The study searches 11 crystals that contain tin for one with a minimum direct gap of 3.6 eV, within 0.1 eV. We compute the minimum direct gap for one candidate after another, using AM05 in VASP 6.6.1. For every candidate, we know the mean atomic mass in advance, as the table shows.

```
candidate     structure  mean atomic mass (u)
ZrSnPb2O6         Fm-3m                 72.03
SnO2             rutile                 50.24
HfSnC2            P-4m2                 80.31
HfSnSO2          P4/mmm                 72.25
SnSiO4              I-4                 35.13
ScAuSn     half-Heusler                120.21
Ba2TiSnO6         Fm-3m                 53.72
SnPb2SeS2            Cm                112.70
Ge3SnTe4           C2/m                105.88
CaSnBi2O6           R-3                 67.27
Ba2ZrSnO6        P4/mmm                 58.06
```

The search draws on earlier results for crystals that contain tin, in which the minimum direct gap is mostly smaller where the mean atomic mass is higher.

The first candidate is Ba2ZrSnO6, and its minimum direct gap comes out as 2.6 eV. The result falls short of the target. We therefore pick SnSiO4, whose mean atomic mass is lower at 35.13 u, and obtain 3.6 eV. That matches the target of 3.6 eV, and the search stops after two runs.